The strain along [001] under uniaxial stress is varied until the calculated band gap of LaLuO3 (Pnma) comes within 0.01 eV of 4.09 eV. All runs use PBEsol in VASP. Results may be obtained at 0, +1, +2 and +3 %, but not at intermediate or other settings.

Starting at 0 %, the calculation gives 4.16 eV.

At the limit of the range the value obtained was higher than required. The search therefore moves inward to +2 %, for which the calculation gives 4.09 eV.

This satisfies the tolerance. In total the search comprised two runs.